I want to know at which biaxial strain in the (001) plane the maximum zone-centre phonon frequency without LO shift of NiGe (Pnma) reaches 284.2 cm⁻¹, within 0.9 cm⁻¹. I answer this with r2SCAN calculations in the unnamed plane-wave code. The available runs cover -3, -2, -1 and 0 % and nothing in between.

Starting at 0 %, I obtain 279.2 cm⁻¹. My first run used a setting at one end of the available range, and the value came out too low. That left only the settings on one side. I ran −2 % next, and it gave 291.1 cm⁻¹. By a linear estimate from the last two runs, the target lies near −0.8 %. I run the closest available setting, −1 %, and get 284.7 cm⁻¹. That is close enough, so no further runs were needed.